Finding the right strain along [001] under uniaxial stress for a chosen volume per atom in NiWO4 (P2/c)

We want the strain along [001] under uniaxial stress at which NiWO4 (P2/c) has a volume per atom of 11.183 Å³, to within 0.010 Å³, and we find it with PET-OMat-S calculations in UPET. The choice is limited to the settings that can actually be calculated, namely -3.6, -2.4, -1.2 and 0 %.

We start at 0 % and get 11.213 Å³. The value so far is too high. Since stretching a crystal usually gives it more volume, the next setting to try is −2.4 %, which gives 11.109 Å³.

A straight line through the last two runs reaches the target at about −0.7 %. The nearest available setting is −1.2 %, which gives 11.160 Å³. Neither −1.2 % nor 0 % works. These neighbouring settings give results on either side of the target of 11.183 Å³, but both fall outside the tolerance. The best we can do is −1.2 %, which gives 11.160 Å³, while a straight line between the two results crosses the target at about −0.7 %.

Here is the full list of runs, set out in the order in which they were made.

| strain (%) | volume per atom (Å³) |
|---|---|
| 0 | 11.213 |
| −2.4 | 11.109 |
| −1.2 | 11.160 |